The aim is to find the biaxial strain in the (100) plane at which ZrSiO4 (I4_1/amd) has a band gap of 4.58 eV, to within 0.01 eV. Calculations use PBEsol in VASP 6.6.1. Calculations can be done at 0, +0.5, +1 and +1.5 % only.

A first calculation at 0 % yields 4.69 eV. The first run was at an end of the available range, and the result came out too high. This leaves settings on one side only. The next choice is +0.5 %, which gives 4.66 eV. A straight line through the last two runs reaches the target at about +1.83 %. The nearest available setting is +1.5 %. It gives 4.58 eV. The result meets the target of 4.58 eV within the tolerance. The search ends after three runs.

Table of all runs, in the order carried out:

| strain (%) | band gap (eV) |
|---|---|
| 0 | 4.69 |
| 0.5 | 4.66 |
| 1.5 | 4.58 |